The question here is at which pressure the band gap of MgPbSe2 (I4/mcm) reaches 0.343 eV, within 0.008 eV. I answered it with HSEsol calculations in VASP. These calculations start from structures that had already been relaxed with PBE. Runs are possible only at the following settings: 0, 1, 2 and 4 GPa.

The first run, at 2 GPa, gives 0.308 eV. The result is below the target. With only one run, the direction is not yet known. A second run at 0 GPa gives 0.384 eV.

A linear estimate from the last two runs puts the target near 1.1 GPa. The closest setting I can use is 1 GPa. The result there is 0.346 eV. This value is close enough to 0.343 eV. No further runs are needed.